Among 8 crystals that contain magnesium, a crystal with a longitudinal speed of sound of 4.538 km/s, within 0.100 km/s, is sought. The candidates are calculated individually with SevenNet-0 in SevenNet.

Previous calculations give the following mean nearest-neighbour distances for the candidates.

| candidate | structure | mean nearest-neighbour distance (Å) |
|---|---|---|
| Mg2Cu3O5 | R3m | 1.9705 |
| MgCo7O8 | P3m1 | 1.9850 |
| CaMgCdO3 | C2/m | 2.1576 |
| Ba3Mg2CdB3O9F3 | R3 | 1.7758 |
| MgGe2O5 | Cmcm | 1.8846 |
| MgHfO3 | Cmce | 2.0754 |
| Mg3Zn2CdTe6 | Pm | 2.7542 |
| MgSiO3 | Ibam | 1.6982 |

The selection is guided by a trend seen in earlier results for crystals that contain magnesium: those with a larger mean nearest-neighbour distance tend to have a lower longitudinal speed of sound. MgSiO3 is calculated first. Its longitudinal speed of sound is 8.309 km/s. The last value being too high, Mg3Zn2CdTe6 follows, with a larger mean nearest-neighbour distance of 2.7542 Å. It returns 3.381 km/s. The result is too low, so a crystal with a smaller mean nearest-neighbour distance is taken next: CaMgCdO3, with a mean nearest-neighbour distance of 2.1576 Å. It gives 5.836 km/s. The search is concluded without success. On the evidence so far, and following the rule that directed the search, a mean nearest-neighbour distance between 2.1576 Å and 2.7542 Å would be required. No candidate yet untried lies in that interval. The result nearest to it was 3.381 km/s, obtained for Mg3Zn2CdTe6.